The task is to find which of 11 crystals that contain silicon has a volume per atom of 8.337 Å³, to within 0.300 Å³. Calculations with PET-OMat-S in UPET 0.3.1 give the volume per atom of one candidate at a time. For every candidate, the mean atomic mass is available beforehand and appears in the table below.

```
candidate,structure,mean atomic mass (u)
Si3Ge3SnC,R3m,54.11
ZnRu2Si,P4/mmm,73.90
TiIr6SiGe5,P-6m2,122.49
Ti2Ag2SiGe,Pmn2_1,68.70
Ti2SiGe,P-6m2,49.11
Si3GeO8,Pmmm,23.74
VCrSiC,R3m,35.76
ZrCo6Si4Ge2,P3m1,54.03
NiPd3Si3Ge,Pm,66.85
CaTiMn4Si4,C2/m,42.00
Hf2TiSiO8,Cmm2,46.74
```

The search draws on a trend among crystals that contain silicon: in earlier results, those with a higher mean atomic mass mostly show a larger volume per atom.

The search starts with Ti2Ag2SiGe, whose volume per atom comes out at 16.458 Å³.

That is too high, so the next candidate has a lower mean atomic mass: Si3GeO8, at 23.74 u. It gives 8.464 Å³.

The search therefore ends with this crystal, after two runs.